Task: among 12 crystals of space group P3m1, find one with an elastic constant C11 of 323 GPa to within 10 GPa. Candidates are calculated one after another with PET-OMAD-S in UPET 0.3.1.

From earlier calculations we already know the volume per atom for every candidate. Here they are:

| candidate | volume per atom (Å³) |
|---|---|
| GaB3As2N2 | 11.148 |
| Al3PN2 | 13.243 |
| HfTi2TaN4 | 10.097 |
| CaZn2BiAs | 23.435 |
| Zr2VCN2 | 10.861 |
| InAuPdSb | 20.992 |
| MgCdS2 | 23.638 |
| Be5CdSe6 | 18.533 |
| InB2N3 | 8.698 |
| Hg2TeS | 29.870 |
| Cu2AgIr | 13.510 |
| Cd6Te3Se2S | 30.509 |

Earlier results for crystals of space group P3m1 show that those with a larger volume per atom mostly have a lower elastic constant C11, which helps pick the next candidate.

Starting with Al3PN2: 223 GPa. That falls short. Trying a smaller volume per atom with InB2N3 (8.698 Å³) gives 323 GPa. InB2N3 does it, with 323 GPa. That is two runs in total.